The goal is a volume per atom of 14.540 Å³ for YNi2Si2 (I4/mmm), within 0.040 Å³. The setting varied is the pressure. Calculations use MACE-MPA-0 in MACE. Runs are possible only at the following settings: 0, 2, 4, 6 and 8 GPa.

A first calculation is made at 4 GPa. It returns 14.748 Å³. The value so far is too high. Since pressure lowers the volume per atom, the next setting is taken from the side this points to. That setting is 8 GPa. It gives 14.344 Å³. Fitting a straight line to the last two runs gives an estimate of 6.1 GPa. The run is made at 6 GPa, the nearest available setting. The result is 14.538 Å³. The result is close enough to the target. The search finishes after three runs.